Screening of arsenic-doped crystals for a target value of substitution energy

For 11 arsenic-doped crystals, the task is to find one whose substitution energy equals 7.8 eV within 0.3 eV, by calculating the substitution energy of single candidates in the unnamed code with r2SCAN+rVV10. Earlier calculations provide the change in volume per atom for every candidate, as shown below.

```
candidate,crystal structure,defect,change in volume (%)
Si5Sn,P3m1,"As-doped, cell of 24 atoms",0.392
ScInTe3,Cmc2_1,"As-doped, cell of 30 atoms",-1.658
Ag2HgGeTe3S,Cm,"As-doped, cell of 32 atoms",0.590
AlAgO2,P6_3/mmc,"As-doped, cell of 32 atoms",3.565
ZnAlNO,Pmc2_1,"As-doped, cell of 32 atoms",4.982
Pt2Sn3S10,C2/m,"As-doped, cell of 45 atoms",-0.642
GaCuSe2,I-42d,"As-doped, cell of 32 atoms",1.486
W3MoTe4Se4,Pm,"As-doped, cell of 24 atoms",-3.891
PdSe2,Pa-3,"As-doped, cell of 24 atoms",-0.466
Hf2PtS6,P-3m1,"As-doped, cell of 36 atoms",-1.101
BaSrTi2O6,R3m,"As-doped, cell of 30 atoms",6.408
```

In earlier results for arsenic-doped crystals, the change in volume per atom and the substitution energy mostly rise together: a larger change in volume per atom goes with a higher substitution energy. This trend is used in selecting the next candidate.

1. Starting with As-doped GaCuSe2, a value of 2.5 eV was obtained.
2. Being below the target, the result points to a larger change in volume per atom. For As-doped ZnAlNO (change in volume per atom 4.982 %), the calculation gave 7.6 eV.

The value falls within the tolerance, so the search was stopped at this crystal.